## CeAu4Si2 (Cmmm): the biaxial strain in the (100) plane required for a prescribed strain normal to the plane

For CeAu4Si2 (Cmmm), we searched for the biaxial strain in the (100) plane yielding a strain normal to the plane of 3.0 % within 0.3 %, with each run calculated at the PBE level in GPAW 26.7.0. Runs can be carried out only at -3, -1.5, +1.5 and +3 %, with no intermediate settings.

We began at +3 %, which yields −3.0 %. So far the value is too low. It is known that a crystal that is stretched in a plane usually gets thinner across it, and the search therefore continues with −1.5 %, for which we obtain 1.6 %. From a straight line through the last two points, the target should lie at roughly −2.9 %. The run at −3 %, the nearest setting available, yields 3.2 %. Since this is within the tolerance, the search is complete after three runs.

Each of the runs mentioned above appears in the table below, which preserves the order of execution.

| strain (%) | normal strain (%) |
|---|---|
| 3 | −3.0 |
| −1.5 | 1.6 |
| −3 | 3.2 |